## Which of the crystals of two elements meets the minimum direct gap requirement

Out of 16 crystals of two elements, one with a minimum direct gap of 1.802 eV is wanted, within 0.200 eV. The minimum direct gap of each candidate is calculated separately, with LDA in Quantum ESPRESSO 7.5. The structures used here come from an earlier relaxation with PBE. The following table gives the mean atomic mass of every candidate. These values are known beforehand.

| candidate | structure | mean atomic mass (u) |
|---|---|---|
| ZrO2 | Pnma | 41 |
| Al2O3 | Ia-3 | 20 |
| TiO2 | P3_121 | 27 |
| Si3N4 | P31c | 20 |
| Al2O3 | R-3c | 20 |
| CdTe | zinc blende | 120 |
| In3Ru | P4_2/mnm | 111 |
| GaN | zinc blende | 42 |
| Hf3N4 | I-43d | 84 |
| SnF2 | P4_12_12 | 52 |
| ZnS | R3m | 49 |
| Hf8O13 | R-3 | 78 |
| GeO2 | P6_222 | 35 |
| Y2O3 | P-3m1 | 45 |
| GeO2 | P3_221 | 35 |
| SnO2 | rutile | 50 |

Among crystals of two elements, a higher mean atomic mass has mostly gone together with a smaller minimum direct gap in earlier results, and the search uses this to choose the next candidate.

The first candidate is SnO2, and its minimum direct gap comes out at 0.483 eV.

Since the value is too low, the next choice is TiO2, with a lower mean atomic mass of 27 u. The result is 3.359 eV.

From the last two results, a straight line reaches the target at a mean atomic mass of roughly 39 u. The remaining candidate closest to this is ZrO2, at 41 u, and it gives 3.980 eV.

For ZrO2, the value moved away from the target rather than toward it. The mean atomic mass is therefore not all that counts, and the search goes on. Since the value is too high, the next choice is ZnS, with a higher mean atomic mass of 49 u. The result is 1.775 eV.

That value is close enough to 1.802 eV, so this crystal is the one sought, found after four runs.